The maximum zone-centre phonon frequency without LO shift of crystals that contain lead and the search for a match

Can one of 15 crystals that contain lead reach a maximum zone-centre phonon frequency without LO shift of 727.92 cm⁻¹? A match within 20.00 cm⁻¹ counts. We test candidates one after another with MACE-MPA-0, run in MACE. Past calculations have worked out the mean nearest-neighbour distance for each of these crystals. The table below collects them.

```
candidate	structure	mean nearest-neighbour distance (Å)
InAu2Sn2Pb	R3m	2.924
CaTa2PbO6	I-42m	2.160
BaRu3Pb2O9	P4/mmm	2.162
Ta2PbO6	R3	2.044
Zn2Pb2Te3Se	Pmmm	2.997
VPbO2	R-3m	2.169
Li2PbO3	Cmc2_1	1.999
CaTa3Pb2O9	P4/mmm	2.173
Al2SnPbO6	I-42m	2.019
GePb2O6	C222	1.913
Li2MgPb	P6_3/mmc	2.854
Si4Ge4PbC	Imm2	2.315
Si4Ge2Pb3C5	Cm	2.085
TaInPb2O6	I4/m	2.153
BaNi2SiPb	I4mm	2.584
```

The choice follows a trend seen in earlier results for crystals that contain lead. In these crystals, the maximum zone-centre phonon frequency without LO shift mostly falls as the mean nearest-neighbour distance rises. A larger mean nearest-neighbour distance usually means a lower maximum zone-centre phonon frequency without LO shift.

The first candidate is Al2SnPbO6. Its maximum zone-centre phonon frequency without LO shift comes out at 682.63 cm⁻¹. To bring the value up, we need a smaller mean nearest-neighbour distance. GePb2O6 has 1.913 Å and gives 730.23 cm⁻¹. This crystal is the one that was sought, and the search stops.